AgBr (rock salt) and pressure: a step-by-step search for a wanted change in volume per atom

The task is to find the pressure at which AgBr (rock salt) has a change in volume per atom of -6.1 %, give or take 0.4 %. We use PBEsol in VASP and try one setting after another. Only 2, 4, 6 and 8 GPa are available as settings for the runs, and any answer must be chosen from among them.

Our first calculation, at 6 GPa, yields -8.6 %. That lies below the target, and one run alone cannot tell us the direction. A second run at 2 GPa gives -3.4 %. Using a straight line through the last two points, we estimate that the target lies at about 4.1 GPa. The run at 4 GPa, the nearest available setting, yields -6.2 %. The result lies within the tolerance, which means the search is finished. Reaching -6.1 % took three runs.